**Adjusting the biaxial strain in its plane to reach a set electron affinity in ZnCdCl4 (single layer)**

The aim was to find the biaxial strain in its plane for which ZnCdCl4 (single layer) has an electron affinity of 4.17 eV, to a tolerance of 0.01 eV. Calculations were carried out with PW91 in GPAW. Prior to these calculations, all structures were relaxed with PBE. Runs are available at 0, +1, +2 and +3 % and at no other settings.

The search started at 0 %, where the value obtained was 4.00 eV.

The result at the limiting setting was too low, which left a single direction open for the search. The value obtained with +2 % was 4.17 eV.

With this value inside the tolerance, the search was concluded.